Step by step: screening films that contain tellurium for their work function

Using PBEsol in VASP, we calculate the work function of one candidate at a time, looking among 11 films that contain tellurium for one that gives 4.380 eV within 0.030 eV. From earlier calculations, we already know the mean nearest-neighbour distance of each candidate. They are listed here.

| candidate | crystal structure | film | mean nearest-neighbour distance (Å) |
|---|---|---|---|
| SnPbTe2(11-20) | R-3m | 6.8 Å | 3.076 |
| Rh3Te2(100) | Cmcm | 7.4 Å | 2.550 |
| NiPt2Te2Se(100) | – | 8 Å, Se at the surface | 2.486 |
| Pt2Te3Se(10-10) | – | 14 Å, Se at the surface | 2.615 |
| MnTe(11-20) | NiAs type | 4.1 Å | 2.706 |
| PtTeSe(11-20) | P3m1 | 7.8 Å | 2.509 |
| AgSbTe2(11-20) | R-3m | 8.6 Å | 2.822 |
| GaInTe2(11-20) | R-3m | 8.4 Å | 2.795 |
| Bi3SbTe3Se3(010) | Cm | 6.3 Å | 2.764 |
| CrPtTe2(11-20) | P-3m1 | 6.2 Å | 2.657 |
| MgNiTe4(001) | P2_1/c | 6.7 Å | 2.588 |

Earlier results tell us something helpful about films that contain tellurium: those with a larger mean nearest-neighbour distance mostly have a smaller work function. We let this guide the search. We start with MnTe(11-20). The calculation gives 4.725 eV. To bring the value down toward the target, we try AgSbTe2(11-20), with a larger mean nearest-neighbour distance of 2.822 Å. The result is 4.388 eV. This lies within the tolerance, so the search ends with this crystal.